## Which of the crystals that contain oxygen has the wanted band gap

We want to find, among 13 crystals that contain oxygen, a crystal whose band gap is 2.575 eV, allowing 0.200 eV. The band gap is calculated for one candidate after another with HSE06 in the unnamed plane-wave code.

For each candidate the formation energy is known from earlier calculations, and the values are as follows.

```
candidate           formation energy (eV/atom)
Sb2SeO2 (I4/mmm)                        -0.763
Y3AlO (Pm-3m)                           -1.430
Ba2AlGa3O8 (P3)                         -2.510
Y2NiO4 (I4/mmm)                         -2.867
Sr2TiPtO6 (I4/m)                        -2.423
Ba2YTaO6 (C2/m)                         -3.295
NiO (R-3m)                              -1.486
Y2ScCu3O6 (C2/m)                        -2.532
VSnO2 (R-3m)                            -1.916
NbBiO4 (I4_1/a)                         -2.109
Ba3ZrTi2O9 (P-3m1)                      -3.290
ZrTiZn2O6 (R3)                          -2.589
AlCuO2 (R-3m)                           -2.192
```

Earlier results for crystals that contain oxygen show that those with a higher formation energy mostly have a smaller band gap, and this guides the choice.

We start with Y3AlO, which gives 0.000 eV. Since the value is too low, we pick a candidate with a lower formation energy. That is Sr2TiPtO6, at -2.423 eV/atom, which yields 2.640 eV. With this crystal the target of 2.575 eV is met, and the search ends after two runs.